The aim is to identify, from 8 crystals of space group P6/mmm, a crystal whose density of states near the Fermi level equals 0.52 states/eV per atom with a tolerance of 0.01 states/eV per atom. Candidates are calculated one after another with LDA in GPAW. The crystal structures had previously been relaxed with PBE. The candidates and their known values of the mean atomic mass are given in the following table.

\begin{tabular}{lr}
\hline
candidate & mean atomic mass (u) \\
\hline
ZrCo3B2 & 48.3 \\
BaAs2 & 95.7 \\
InH2Cl & 38.1 \\
PtGe2 & 113.4 \\
BaP2 & 66.4 \\
SnC6 & 27.3 \\
BaSb2 & 127.0 \\
Zn2Bi & 113.2 \\
\hline
\end{tabular}

The choice of candidates is guided by the observation, from earlier results for crystals of space group P6/mmm, that a higher mean atomic mass tends to coincide with a higher density of states near the Fermi level.

The search starts with BaP2, yielding 0.45 states/eV per atom.

The result is below the target, so BaAs2, with a higher mean atomic mass of 95.7 u, is calculated next and gives 0.52 states/eV per atom.

This crystal thus satisfies the target, and the search ends after two runs in total.